### Locating a target formation energy among crystals that contain titanium

For a set of 14 crystals that contain titanium, a candidate with a formation energy of −1.81 eV/atom, within 0.09 eV/atom, was sought. The calculations were performed with VASP and r2SCAN, one candidate at a time.

Earlier calculations provide the mean nearest-neighbour distance for every candidate. These values are given below.

| candidate | structure | mean nearest-neighbour distance (Å) |
|---|---|---|
| Ti2CoRuSb2 | R3m | 2.554 |
| TiAu2 | I4/mmm | 2.810 |
| Ti4AlSiC2 | P-6m2 | 2.277 |
| Ti3TaGe2 | I4mm | 2.631 |
| TiW3 | C2/m | 2.714 |
| Zr2TiWSi4 | Pmm2 | 2.581 |
| Hf2TiVN4 | P4mm | 2.078 |
| TiTaO4 | I4_1md | 1.975 |
| TiNbVSi6 | P2 | 2.517 |
| Ti4NbN5 | C2/m | 2.108 |
| TiWCN | P2/m | 2.119 |
| TiTaWC3 | I4mm | 2.136 |
| HfTiGe2O6 | P4/mmm | 2.101 |
| TiMo7 | P2/m | 2.715 |

The choice of the next candidate was based on earlier results for crystals that contain titanium, according to which a larger mean nearest-neighbour distance is mostly accompanied by a higher formation energy. A value of −0.76 eV/atom was obtained for the first candidate, TiWCN. A crystal with a smaller mean nearest-neighbour distance was required, since the result was too high. For TiTaO4, with 1.975 Å, the calculation yielded −3.18 eV/atom. Fitting a straight line to the last two results pointed to a mean nearest-neighbour distance of about 2.057 Å. Next was Hf2TiVN4, with 2.078 Å, the nearest available. Result: −1.77 eV/atom. This crystal matches the target of −1.81 eV/atom within the tolerance and was accordingly taken as the result of the search.